Crystals that contain carbon: locating a target elastic constant C11

We seek, among 11 crystals that contain carbon, a crystal whose elastic constant C11 is 564 GPa to within 20 GPa. Each candidate is calculated in turn using MACE-MPA-0 in MACE.

The formation energy of each candidate is known from earlier calculations and is listed below.

<table>
<tr><th>candidate</th><th>structure</th><th>formation energy (eV/atom)</th></tr>
<tr><td>ZrHfCO</td><td>R3m</td><td>-1.86</td></tr>
<tr><td>CuHgC2O6</td><td>R-3</td><td>-1.12</td></tr>
<tr><td>TaNbCrC3</td><td>P3m1</td><td>-0.36</td></tr>
<tr><td>ZnNi3C</td><td>Pm-3m</td><td>-0.08</td></tr>
<tr><td>Ti3C2N</td><td>P-3m1</td><td>-1.20</td></tr>
<tr><td>Mn2FeSnC</td><td>P4/mmm</td><td>-0.04</td></tr>
<tr><td>AlCdNi6C2</td><td>P4/mmm</td><td>-0.11</td></tr>
<tr><td>Si8SnC</td><td>R3m</td><td>0.25</td></tr>
<tr><td>Ta3Nb4VC4</td><td>P3m1</td><td>-0.56</td></tr>
<tr><td>Li2GeC</td><td>P6_3/mmc</td><td>0.74</td></tr>
<tr><td>Si6SnC</td><td>P-42m</td><td>0.24</td></tr>
</table>

Earlier results for crystals that contain carbon show that those with a higher formation energy mostly have a lower elastic constant C11. This guides the choice of the next candidate. The first candidate is Mn2FeSnC. Its elastic constant C11 comes out as 259 GPa. This is too low, so a crystal with a lower formation energy is tried next: Ti3C2N, whose formation energy is -1.20 eV/atom. It gives 550 GPa. The search therefore ends with this crystal.